Calculations with PBEsol in VASP 6.6.1 are used to find the share of Co replaced by Fe at which YCo2B2 (I4/mmm) has a density of states near the Fermi level of 0.385 states/eV per atom, within 0.020 states/eV per atom. Runs are restricted to 0, 25, 50, 75 and 100 %.

The search is started at 25 %, where 0.436 states/eV per atom is obtained. The value lies above the target. To establish the direction, a further run is made at 75 %, which gives 0.685 states/eV per atom. Since the last step was in the wrong direction, 0 % is tried instead. It yields 0.382 states/eV per atom. With this, 0.385 states/eV per atom is reached within the tolerance, and no further setting is tried. An interpolation between the runs gives about 1.4 % for exactly 0.385 states/eV per atom.